Adjustment of pressure to meet a lattice parameter c specification for RbPbI2Br (Pmmm)

To find the pressure that brings the lattice parameter c of RbPbI2Br (Pmmm) to 8.2710 Å (within 0.0100 Å), a series of PBE+D3(BJ) calculations was run in SIESTA. Runs are available only at 0, 2, 4 and 8 GPa.

Run 1 was made at 8 GPa and gave 8.0849 Å.

So far the value is too low, and pressure usually shortens the lattice parameters. On that basis 4 GPa is next. Outcome: 8.1957 Å.

Drawing a straight line through the last two results puts the target near 1.3 GPa. At 2 GPa, the nearest setting available, the result is 8.2652 Å.

Result within tolerance: 2 GPa, giving 8.2652 Å. Runs made: three runs.